# Target effective hole mass: candidates among crystals that contain cadmium

We search 8 crystals that contain cadmium for an effective hole mass of 0.755 mₑ, allowing 0.050 mₑ. The effective hole mass of each candidate is computed separately with rev-vdW-DF2 in Quantum ESPRESSO.

For each candidate, the minimum direct gap is known from earlier calculations and is shown below.

```
candidate    structure  minimum direct gap (eV)
HfCdCl6           R-3m                     3.71
Mg2CdSnO4           Pm                     1.01
CdPSe3             R-3                     1.25
CdPbSeS            R3m                     1.23
Cd3Bi2S2Cl8       C2/m                     2.73
CdPb2Br6          P3m1                     2.20
CdSnO2          P4/nmm                     1.32
CdPbSe2           P3m1                     1.06
```

Among crystals that contain cadmium, a larger minimum direct gap has mostly gone with a larger effective hole mass in earlier results, and the search uses this as a guide.

We begin with Mg2CdSnO4, which gives 0.557 mₑ. This is too low, so the next candidate has a larger minimum direct gap: CdPbSeS, with 1.23 eV. It gives 0.493 mₑ. The result for CdPbSeS moved away from the target, against the rule of thumb, so the minimum direct gap is not all that counts. The search continues. To raise the value, the next candidate has a larger minimum direct gap. This is CdSnO2 at 1.32 eV, giving 0.775 mₑ. This is within the tolerance, so this crystal is the one sought.